Task: tune the pressure until NbO2 (rutile) has a mean nearest-neighbour distance of 2.0456 Å, within 0.0010 Å. All runs are PBE in VASP. The available settings are limited to 0, 2, 4, 6 and 8 GPa, and the answer must be sought among these.

We started at 2 GPa and got 2.0415 Å.
0 GPa is the next setting to try, since the current value is too low and pressure usually brings the atoms closer together. It comes out at 2.0490 Å.
The target of 2.0456 Å falls between the results for 0 GPa and 2 GPa, two neighbouring settings, but neither is within the tolerance. The closest is 0 GPa, at 2.0490 Å. A straight line between the two results reaches 2.0456 Å at about 0.9 GPa.